### Finding the biaxial strain in its plane that gives ZnWO4 (single layer) a set electron affinity

The task: find the biaxial strain in its plane that gives ZnWO4 (single layer) an electron affinity of 4.603 eV, within 0.007 eV. We calculate with LDA in GPAW 26.7.0. All structures are first relaxed with PBEsol. Only then do we compute the values. Only a fixed set of settings is available: -1, 0, +1 and +2 %.

Run one uses 0 % and yields 4.512 eV. The result lies too low. A single run cannot show the trend. We test -1 % and get 4.465 eV. The last two runs give a linear estimate of about +1.9 %. We choose +2 %, the closest setting, and find 4.605 eV. The result is within the tolerance, so no further run is needed.